Finding the strain along [1-100] under uniaxial stress that gives SnC (P6_3mc) its desired uniaxial stress

Calculations with PET-OMat-S, performed in UPET, are used to locate the strain along [1-100] under uniaxial stress at which SnC (P6_3mc) has a uniaxial stress of 6.736 GPa, within 0.700 GPa. Calculations are available only at the following settings: -3, -1.5, +1.5 and +3 %.

An initial run is made at -1.5 %, and it gives -3.437 GPa. It is well established that more stretching needs more tensile stress. As the current result was too low, the setting +1.5 % was the sensible next choice, and it returned 3.318 GPa. Drawing a straight line through the last two points places the target near +3.0 %. The run is made at +3 %, the nearest possible setting, and returns 6.582 GPa. The result falls within the tolerance, which concludes the search.

For reference, all of the runs discussed so far are collected in the following table, in the sequence in which they were made.

| strain (%) | uniaxial stress (GPa) |
|---|---|
| -1.5 | -3.437 |
| 1.5 | 3.318 |
| 3 | 6.582 |